At which pressure does the change in volume per atom of Ba2TaBiO6 (R-3) come to -4.0 %, within 0.3 %? We answer this with calculations using r2SCAN in VASP 6.6.1. Calculations were possible only at 3, 6, 9 and 12 GPa.

Our first run is at 12 GPa, and it comes out at -7.2 %. Our first run used the outermost setting there is, and the value it gave is too low. That leaves just one side to explore, so we move on to 9 GPa, which yields -5.7 %. The straight line through the last two points meets the target at roughly 5.6 GPa. At 6 GPa, the closest available setting, the result is -4.0 %. Since the result now agrees with the target within the tolerance, no further runs are needed.